## Adjusting the minimum direct gap of ZrHfS4 (P-3m1) by varying the pressure

In this example we ask at which pressure the minimum direct gap of ZrHfS4 (P-3m1) reaches 1.158 eV, within 0.010 eV. We answer the question with calculations using LDA in PySCF 2.15.1. It should be mentioned that the crystal structures were taken from an earlier relaxation with PBE+D3(BJ). The available settings are limited to 0, 1, 2 and 4 GPa, and the answer must be sought among these.

The first run, at 0 GPa, gives 1.306 eV. Since the first run sat at the edge of the available settings and its value was too high, the remaining settings all lie on one side. Of these, 1 GPa is tried next and gives 1.221 eV.

The last two runs define a straight line, which crosses the target at approximately 1.7 GPa. At the nearest available setting, 2 GPa, we obtain 1.154 eV. With this result the target is met within the tolerance. In total the search required three runs.